For NaBiS2 (P4/mmm), the pressure is varied until the lattice parameter a is 4.021 Å within 0.004 Å. Each run is an r2SCAN calculation in GPAW 26.7.0. Calculations are available at 0, 1, 2, 3 and 4 GPa and at no other settings.

First run at 0 GPa gives 4.066 Å.

Next run: 2 GPa, chosen because the value is too high and pressure usually shortens the lattice parameters. It gives 4.020 Å.

The search ends with this run, as the result lies within the tolerance.

Between the runs, exactly 4.021 Å corresponds to about 1.96 GPa.